Target for ZnAl2P2I2 (C2): volume per atom of 29.19 Å³, tolerance 0.07 Å³. The setting varied is biaxial strain in the (001) plane. Calculations use PBE in VASP 6.6.1. The grid of settings is fixed at -2, -1, 0, +1 and +2 %, so every run has to use one of these.

At 0 % the result is 28.49 Å³. Current result: too low. Because stretching a crystal usually gives it more volume, +2 % is the setting to try next. The run gives 29.24 Å³. Close enough to the target of 29.19 Å³. Search finished.